The pressure at which the band gap of BaZrAl2O6 (P4/mmm) reaches 2.199 eV, within 0.006 eV, is determined from calculations with r2SCAN in GPAW 26.7.0. Runs are possible at 0, 5, 10 and 20 GPa only, and no other settings were considered.

Starting at 0 GPa, the calculation yields 2.080 eV. With the first run placed at the extreme setting and its value too low, all remaining candidates lay on one side. Of these, 10 GPa was calculated next and yielded 2.143 eV. A linear estimate from the last two runs places the target at about 18.9 GPa. The calculation is therefore performed at 20 GPa, the closest available setting, and yields 2.198 eV. Since the deviation from 2.199 eV is within the tolerance, this setting was accepted and the search was terminated after three runs.

A complete list of the runs, arranged in the sequence in which they were carried out, is given in the table below.

```json
[
  {"pressure (GPa)": 0, "band gap (eV)": 2.080},
  {"pressure (GPa)": 10, "band gap (eV)": 2.143},
  {"pressure (GPa)": 20, "band gap (eV)": 2.198}
]
```